Using PBEsol in the unnamed code, we calculate the lattice parameter c of 10 crystals of space group R-3c that contain tin one at a time until one reaches 16.73 Å, within 0.09 Å.

The following table gives the mean atomic mass, already available for all candidates.

| candidate | mean atomic mass (u) |
|---|---|
| AgAu2Sn3 | 143.0 |
| BaSnO3 | 60.8 |
| Ni2CuSn3 | 89.5 |
| CuAg2Sn3 | 105.9 |
| SrSnO3 | 50.9 |
| Cu2AgSn3 | 98.5 |
| Au2PdSn3 | 142.7 |
| NiAu2Sn3 | 134.8 |
| CuAu2Sn3 | 135.6 |
| CuPd2Sn3 | 105.4 |

Within crystals of space group R-3c that contain tin, earlier results link a higher mean atomic mass to a larger lattice parameter c in most cases, which offers a guide for the search. For Cu2AgSn3, the first candidate, the calculated lattice parameter c is 15.46 Å. As the value is too low, the next candidate should have a higher mean atomic mass. For Au2PdSn3, with 142.7 u, the calculation gives 16.78 Å. The search thus ends with this crystal, which matches the target of 16.73 Å within the tolerance. In total it took two runs.